**Adjusting pressure to set the density of VMo4Si10 (I4/mmm)**

Target: a density of 6.250 g/cm³ (tolerance 0.010 g/cm³) for VMo4Si10 (I4/mmm), adjusted through the pressure. Method: PET-OMAD-S, UPET 0.3.1. Within this data set, the setting takes the values 0, 2.5, 5 and 7.5 GPa only.

Starting at 0 GPa, the calculation gives 6.035 g/cm³. Because pressure raises the density and the present value is too low, setting 5 GPa was taken next. It gave 6.184 g/cm³. From a straight line through the previous two runs, the target is expected at about 7.2 GPa. The next run was therefore made at 7.5 GPa and gives 6.254 g/cm³. The deviation from the target of 6.250 g/cm³ is within the tolerance, and the search ends after three runs.